# Finding the pressure that gives BaMgC2O6 (R-3c) a target effective electron mass

The target is an effective electron mass of 1.003 mₑ for BaMgC2O6 (R-3c), with a tolerance of 0.003 mₑ. We vary the pressure and compute each setting with PBEsol in CP2K. The structures come from a prior relaxation with PBE. We restrict the calculations to the settings 0, 4, 8, 12 and 16 GPa, since the setup admits no others.

We begin with a run at 0 GPa. It gives 1.120 mₑ. The value from the first run is too high. That run used an extreme setting, so the search moves to the one side left open and tries 4 GPa. The result is 1.067 mₑ. From a linear estimate through the last two points, the target lies at about 8.8 GPa. At the nearest setting, 8 GPa, we find 1.028 mₑ. A straight line through the two latest runs points to about 10.6 GPa. The closest available setting, 12 GPa, returns 1.008 mₑ. Not far enough yet. The next run goes on to 16 GPa and returns 1.001 mₑ. The result meets the target of 1.003 mₑ within the tolerance, so the search stops here. Interpolating between the runs, we place exactly 1.003 mₑ at about 14.86 GPa.